Using LDA in SIESTA 5.4.2, the volume per atom is calculated for one candidate after another, in order to find which of 16 crystals of space group Pmmm that contain platinum reaches 13.71 Å³ within 0.10 Å³.

Already known for all candidates is the mean atomic mass, listed in the table below.

```
candidate  mean atomic mass (u)
Zn3Pt3Si2                104.69
FeCoPtRh                 103.19
Ag3Pt                    129.67
AlNiAgPt                  97.16
FeCoNiPt                  92.14
Fe2Ni3Pt3                109.13
Pd3Pt3Si2                120.08
Ag3Pt3Si2                120.63
FeNiPdPt                 104.01
Co3PtSi8                  49.71
Cu3Pt                     96.43
Fe2PdPt                  103.30
AlAgPtRh                 108.21
CoPdPtW                  136.07
AlCuAgPt                  98.37
VPdPt                    117.48
```

Since earlier results for crystals of space group Pmmm that contain platinum show that a higher mean atomic mass mostly accompanies a larger volume per atom, this relation serves as a guide in choosing among the candidates.

Starting with Ag3Pt, the calculated volume per atom is 15.69 Å³. As the value exceeds the target, the next candidate should have a lower mean atomic mass. This is FeCoNiPt, at 92.14 u, which gives 11.56 Å³. The last two results suggest, by a linear estimate, a mean atomic mass of about 111.68 u. Fe2Ni3Pt3 is closest among those left, at 109.13 u. It yields 12.25 Å³. The result lies below the target. The next choice is therefore Pd3Pt3Si2, whose mean atomic mass of 120.08 u is higher. Its result is 13.91 Å³. A straight line through the last two results puts the target at a mean atomic mass of about 118.76 u. Of the crystals left, VPdPt comes nearest, with 117.48 u. It gives 13.70 Å³. This crystal therefore satisfies the condition, and the search ends after five runs.